For ZnCd3S4 (Cm), the share of Zn replaced by Hg required to bring the effective hole mass to 0.36 mₑ, within 0.01 mₑ, was established by a series of r2SCAN calculations with VASP. The search is limited to the values 0, 33.3, 66.7 and 100 %, at which calculations can be performed.

A first run at 33.3 % gave 0.40 mₑ. A second run at 0 % was made to determine the direction, since the first value was too high. It yielded 0.43 mₑ. A linear estimate based on the last two results places the target near 78 %. The closest available setting is 66.7 %, at which 0.36 mₑ was obtained. With this value, the target is reproduced within the tolerance, and the search was terminated.